At which biaxial strain in the (001) plane does the density of Ca3WO6 (P2_1/c) come to 4.893 g/cm³, within 0.010 g/cm³? We answer this with calculations using SevenNet-l3i5 in SevenNet 0.13.0. Calculations were possible only at -0.8, 0, +0.8 and +1.6 %.

At 0 %, the first calculation gives 4.972 g/cm³. The value so far is too high. Since stretching a crystal usually lowers its density, the next setting should lie on the side that corrects this, so we try +1.6 %, which gives 4.875 g/cm³. The target lies between the results at 0 % and +1.6 %, so we try +0.8 %, which lies between them. It gives 4.924 g/cm³. Between the neighbouring settings +0.8 % and +1.6 %, the result passes from one side of 4.893 g/cm³ to the other, yet neither value is within the tolerance. We therefore keep +1.6 %, which gives 4.875 g/cm³. A straight line through the two results suggests that the target would be met at about +1.31 %.

To keep track of them, the runs are listed here in the same order in which they were done.

| strain (%) | density (g/cm³) |
|---|---|
| 0 | 4.972 |
| 1.6 | 4.875 |
| 0.8 | 4.924 |